The target is a lattice parameter a of 3.5257 Å for PtS (P4_2/mmc), with a tolerance of 0.0010 Å. The setting varied is share of Pt replaced by Pd. Each run is a PET-OMat-S calculation in UPET 0.3.1. The settings that can be computed are 0, 25, 50, 75 and 100 %.

The first calculation is done at 75 %. It gives 3.5450 Å. The result is too high. With only one point, the direction is unknown. A second run at 100 % gives 3.5574 Å.

The last two points, joined by a straight line, meet the target at about 36 %. The closest setting on offer is 25 %. There the value is 3.5279 Å. The last change moved the value the right way. Going further, to 0 %, gives 3.5254 Å. The result meets the target within the tolerance. No further runs are needed.